This search goes through 9 crystals that contain selenium, calculating one transverse speed of sound at a time with PET-OMat-S in UPET, until one comes within 0.040 km/s of 2.795 km/s. From earlier calculations, the candidates have the following values of volume per atom.

| candidate | volume per atom (Å³) |
|---|---|
| Ag2HgGeTe3Se (Ama2) | 31.83 |
| Zn3SeS2 (I-4m2) | 21.30 |
| Ba3SeS2 (P-3m1) | 34.85 |
| CuGeAsSe (R3m) | 22.61 |
| MgPb2Se2S (P3m1) | 25.83 |
| GaCdAsSe (R3m) | 26.63 |
| GaAgHg2Se2S2 (Fmm2) | 26.31 |
| ZnCuAgSnSe4 (C2) | 25.49 |
| NaCrSeS (R3m) | 19.56 |

For crystals that contain selenium, a larger volume per atom has mostly gone together with a lower transverse speed of sound in earlier results, and this helps us decide which candidate to try.

For MgPb2Se2S, the first candidate, the calculated transverse speed of sound is 1.939 km/s. Too low. The next choice is NaCrSeS, with a smaller volume per atom of 19.56 Å³, and it yields 2.808 km/s. The search ends here, as this crystal matches what we were looking for.